This section asks which thickness of a film with (11-20) faces gives Cd3HgTe3Se (R3m) an electron affinity of 3.864 eV, within 0.040 eV. Each run is a PBE calculation in SIESTA. The geometries were taken from an earlier relaxation carried out with PBEsol. The choice is restricted to the settings 4.5, 6.8, 9.1 and 11.3 Å, since runs are possible at these values only.

The first run, at 4.5 Å, gives 3.183 eV. With the first run already at an end of the range and its value too low, there was just one direction left to go. Moving that way to 9.1 Å gave 3.776 eV. The last step went the right way but not far enough, so we continue to 11.3 Å. It gives 3.885 eV. That is within the tolerance, so the search stops here.

All runs mentioned above appear in the table below, arranged in the order in which they were performed.

```
thickness (Å),electron affinity (eV)
4.5,3.183
9.1,3.776
11.3,3.885
```